The aim is to find the biaxial strain in the (001) plane at which the volume per atom of InSn5 (F222) reaches 28.458 Å³ within 0.060 Å³. Each run uses PET-OMat-S in UPET 0.3.1. Only the settings -2, -1, 0, +1 and +2 % are available for calculation.

Starting at +2 %, the result is 28.756 Å³. The search has so far given a value that is too high. We used the fact that stretching a crystal usually gives it more volume to choose the next setting. That setting is 0 %. The result is 28.158 Å³. The last two runs, joined by a straight line, point to about +1.0 %. The closest available setting, +1 %, gives 28.464 Å³. The target is met at +1 %, with 28.464 Å³. In total, three runs were made.